### Search over the strain along [100] under uniaxial stress for a target transverse strain of SrRuO3 (I4/mcm)

For SrRuO3 (I4/mcm), the strain along [100] under uniaxial stress giving a transverse strain of −0.35 % (within 0.08 %) is determined by a series of PBEsol runs in VASP. Calculations are available for -2.4, -1.2, +1.2 and +2.4 % only.

Starting at −2.4 %, a value of 0.79 % is obtained. The result is too high, and a crystal that is stretched in one direction usually shrinks across it. The next setting is therefore +1.2 %, for which −0.38 % is obtained. This is within the tolerance, and the search is ended.